### Finding the share of Mg replaced by Zn that gives MgO (rock salt) the wanted band gap

Using GPAW with r2SCAN, we search for the share of Mg replaced by Zn at which the band gap of MgO (rock salt) comes to 1.54 eV within 0.10 eV. Before these calculations, all structures were relaxed with PBEsol. The choice is restricted to the settings 0, 25, 50, 75 and 100 %, since runs are possible at these values only.

We start at 75 %, which gives 1.85 eV.

This is too high, and a single run does not show which way to go, so a second run follows at 25 %. It gives 3.02 eV.

That step led away from the target. Trying 100 %, on the opposite side, gives 1.54 eV.

That does it. The run at 100 % gives 1.54 eV, which meets the target after three runs.